# The mean nearest-neighbour distance of BaZrO3 (cubic perovskite) as a function of strain along [111] under uniaxial stress

At which strain along [111] under uniaxial stress does BaZrO3 (cubic perovskite) have a mean nearest-neighbour distance of 2.2672 Å, within 0.0005 Å? Calculations with PBEsol in Quantum ESPRESSO 7.5 provide the answer. We cannot choose the setting freely, because runs are possible only at -2.4, -1.2, 0, +1.2 and +2.4 %.

Our first run is at 0 %. It gives 2.2658 Å. As stretching a crystal usually moves its atoms apart, and the present value is too low, the search moves towards +1.2 %. With this setting we obtain 2.2670 Å. The result therefore meets the target of 2.2672 Å within the tolerance, and we end the search.